In this part we want to find which of 11 crystals that contain hydrogen has a band gap of 7.78 eV, within 0.20 eV. The band gap is calculated for one candidate at a time with r2SCAN+D4 in VASP.

Here are the formation energies of all the candidates, as found in earlier calculations.

| candidate | structure | formation energy (eV/atom) |
|---|---|---|
| CdH2O2 | P3m1 | -0.986 |
| NaHF2 | R-3m | -2.424 |
| NaHO | Pbcm | -1.489 |
| CdH2O2 | P-3m1 | -1.185 |
| NaHO | P2_1/m | -1.479 |
| AgHF2 | R-3m | -1.402 |
| Mg3H4O5 | P-3m1 | -2.109 |
| NaHO | R3m | -1.442 |
| LiHF2 | R-3m | -2.494 |
| NaHO | Cmcm | -1.479 |
| Cd3H4O5 | P-3m1 | -1.187 |

To pick candidates, we used a trend from earlier results for crystals that contain hydrogen. There, a higher formation energy mostly comes with a smaller band gap. We started with LiHF2, which gives 9.18 eV. The result is too high. Mg3H4O5, with a formation energy of -2.109 eV/atom, is a candidate with a higher formation energy, and it gives 4.82 eV. From a straight line through the last two results, the target lies at a formation energy of about -2.370 eV/atom. The nearest candidate left is NaHF2, with -2.424 eV/atom, giving 7.88 eV. This matches 7.78 eV within the tolerance, so the search is over.